A target minimum direct gap among crystals of two elements

Among 12 crystals of two elements, one with a minimum direct gap of 2.157 eV is sought, within 0.400 eV. The candidates are calculated one by one with DD-RSH-CAM in VASP 6.6.1. Before these calculations, all structures had been relaxed with r2SCAN+D3(BJ).

The mean atomic masses of all candidates are known in advance. They are shown below.

```
candidate,mean atomic mass (u)
HfS2 (CdI2 type),80.87
CO2 (Pnma),14.67
SnS2 (P6_3mc),60.94
CS2 (Pbcn),25.38
CS2 (Pnma),25.38
Se2C (Pnma),56.65
BeS (P-3m1),20.54
Te2C (Pbcn),89.07
Se2C (R-3c),56.65
CO2 (R-3c),14.67
CS2 (R-3c),25.38
Se2C (Pbcn),56.65
```

Earlier results for crystals of two elements show a trend. Those with a higher mean atomic mass mostly have a smaller minimum direct gap. This trend guides the choice of candidates. The first crystal tried is Se2C (Pbcn), with a minimum direct gap of 3.936 eV. The result is above the target. The next candidate should have a higher mean atomic mass. That is HfS2, at 80.87 u, which gives 2.803 eV. The last result is too high. A higher mean atomic mass should help, so Te2C (Pbcn) (89.07 u) is calculated. It gives 1.702 eV. Result: none found. The mean atomic mass sought lies between 80.87 u and 89.07 u, judging by the search rule and the data gathered. Every candidate inside that window has already been tried. The best result belongs to Te2C (Pbcn), at 1.702 eV.